The search described here concerns the pressure at which the mean nearest-neighbour distance of BeSe (zinc blende) attains 2.1877 Å, allowing a deviation of 0.0060 Å. It relies on calculations with GFN1-xTB, run in tblite. Calculations can be performed only at the following settings: 0, 5, 10 and 20 GPa.

The starting point is 0 GPa, which gives 2.2273 Å.

It is known that pressure usually brings the atoms closer together. As the value at this stage is too high, the search proceeds to 5 GPa, which gives 2.1900 Å. The target is thereby reached within the tolerance, and the search closes after two runs.